Setting the biaxial strain in the (001) plane so that GeSnC14 (P-4m2) has the required in-plane stress

We seek the biaxial strain in the (001) plane at which GeSnC14 (P-4m2) has an in-plane stress of 6.78 GPa (tolerance 0.70 GPa). The in-plane stress is calculated with GFN1-xTB, using tblite 0.8.0. Calculations can only be run at the following settings: -1, -0.5, +0.5 and +1 %.

Starting at +0.5 %, the calculation gives 3.24 GPa. So far the result is too low, and more stretching needs more tensile stress. This points to +1 %, where we obtain 6.41 GPa. That is close enough to the target, so we stop here.